**Selection of a crystal from crystals that contain platinum for a set shear modulus**

Among 13 crystals that contain platinum, a crystal with a shear modulus of 55.26 GPa, to within 3.00 GPa, was sought. Candidates were calculated one after another with PBE, using SIESTA 5.4.2.

The table below gives the volume per atom of every candidate, as known from previous calculations.

| candidate | structure | volume per atom (Å³) |
|---|---|---|
| NiPtW2 | Pmmm | 14.6 |
| Na4PtRuSb4 | C2/m | 26.0 |
| YPt2 | cubic Laves | 18.9 |
| MnPt3 | Cu3Au type | 15.2 |
| Al4NiCu2Pt | Pmmm | 13.4 |
| CoPtSi | half-Heusler | 14.0 |
| Pt3Sn | Cu3Au type | 16.9 |
| CoPtSi2 | Pmc2_1 | 13.6 |
| PtSb2 | Pa-3 | 23.8 |
| LaPtSb | P-6m2 | 26.1 |
| GaPt3 | Cu3Au type | 15.4 |
| Ni3Pt | Cu3Au type | 12.2 |
| ZnPtGe2 | P-3m1 | 18.8 |

Earlier results for crystals that contain platinum showed that those with a larger volume per atom mostly had a lower shear modulus, and this guided the choice of candidates. The search began with MnPt3, which gave a shear modulus of 86.29 GPa. As the value exceeded the target, the next candidate was YPt2, whose volume per atom was larger at 18.9 Å³. The result was 78.67 GPa. Being too high, the result led to the choice of PtSb2, a crystal with a larger volume per atom of 23.8 Å³, which yielded 56.46 GPa. With this result the search was complete, as the crystal met the target.